Finding the biaxial strain in the (001) plane that sets the maximum zone-centre phonon frequency without LO shift of Si3Sn (P-4m2)

For Si3Sn (P-4m2), the biaxial strain in the (001) plane is adjusted until the maximum zone-centre phonon frequency without LO shift comes to 449 cm⁻¹, within 1 cm⁻¹. The maximum zone-centre phonon frequency without LO shift is calculated with GFN1-xTB in tblite. Runs are available only at -1.6, -0.8, 0, +0.8 and +1.6 %.

Starting at 0 %, the calculation gives 455 cm⁻¹. This is too high. One run does not show which way to go, so a second run is made at -1.6 %. It gives 467 cm⁻¹. The last two runs, joined by a straight line, point to about +0.80 %. The next run is at +0.8 %, the nearest setting. It gives 449 cm⁻¹. The target of 449 cm⁻¹ is reached within the tolerance. The search ends here after three runs.

The following table gives every run from the text above. The rows follow the order of the runs.

```
strain (%),"max. phonon at Γ, no LO shift (cm⁻¹)"
0,455
-1.6,467
0.8,449
```